# Effective hole mass across crystals of three elements: looking for a match

Target: an effective hole mass of 0.37 mₑ, within 0.09 mₑ, among 12 crystals of three elements. Calculations are r2SCAN in VASP, one candidate per run. The minimum direct gap for every candidate is known from previous runs. Here they are:

```
candidate          minimum direct gap (eV)
Mg2TeS (P-4m2)                        2.27
Zr3Si5C8 (P-4)                        0.67
Ge4Se7S (C2)                          2.30
Y2GaN3 (I4/mmm)                       1.25
SiSn3O8 (C2/m)                        2.11
GeSnS4 (I-4)                          2.61
Al3GaP4 (Cc)                          1.92
Al2BiSe4 (P4/nnc)                     2.69
Li5AgTe3 (P-62m)                      1.01
K3NaH4 (Pmmm)                         3.47
HfTi3O8 (Cm)                          3.00
Na2CO3 (C2/m)                         4.96
```

From what I have seen before for crystals of three elements, the minimum direct gap and the effective hole mass tend to rise together. I pick candidates on that basis.

1. The first candidate is Na2CO3, and its effective hole mass comes out as 2.98 mₑ.
2. The result is above the target, so I picked Al3GaP4, with a smaller minimum direct gap of 1.92 eV. Result: 0.33 mₑ.

That matches 0.37 mₑ within tolerance, so I have my crystal.